This search looked for the pressure at which SrSc2SnO6 (R32) had a density of 5.381 g/cm³, within 0.030 g/cm³. All runs used PET-MAD-S 1.6 in UPET. Runs could be carried out only at 0, 4, 8 and 12 GPa.

A first run was made at 4 GPa. It gave 5.198 g/cm³.

The result was too low, and it is known that pressure raises the density. The search therefore moved to 8 GPa, which gave 5.335 g/cm³.

The result improved but still missed the target, so the search moved further, to 12 GPa, giving 5.461 g/cm³.

We found no available setting that gave 5.381 g/cm³ within the tolerance. The target fell between the results of the adjacent settings 8 GPa and 12 GPa, with 8 GPa the closer at 5.335 g/cm³. A linear estimate put the crossing near 9.5 GPa.